The aim is the biaxial strain in the (11-20) plane that brings the mean nearest-neighbour distance of GaAl3N4 (R-3m) to 2.054 Å within 0.002 Å. The calculations use MACE-MPA-0 in MACE 0.3.16. Calculations are available only at -1.5, -0.75, 0, +0.75 and +1.5 %.

Starting at 0 %, we obtain 2.048 Å. The value so far is too low. Since stretching a crystal usually moves its atoms apart, the next run used +1.5 %, which gave 2.058 Å.

Drawing a straight line through the last two results gives about +0.90 % for the target. At +0.75 %, the nearest setting available, the result is 2.053 Å. With 2.053 Å at +0.75 %, the target is met after three runs.